# The biaxial strain in the (0001) plane that gives ZnSiN2 (P3m1) a chosen minimum direct gap

Runs with PBE0@PBE in GPAW 26.7.0 determine the biaxial strain in the (0001) plane at which ZnSiN2 (P3m1) has a minimum direct gap of 2.63 eV, within 0.01 eV. The geometries rest on a prior relaxation with PBE, a different method from the one used for the values. Only the settings 0, +0.75, +1.5 and +2.25 % are available for this search.

The first run, at 0 %, gives 2.77 eV. The first result, from a setting at the end of the range, lies above the target. The remaining settings all lie on one side, and the search picks +0.75 % from them. This run returns 2.70 eV. By a linear estimate from the last two runs, the target lies at about +1.50 %. At the nearest setting, +1.5 %, the result is 2.63 eV. The value falls within the tolerance of the target, which ends the search.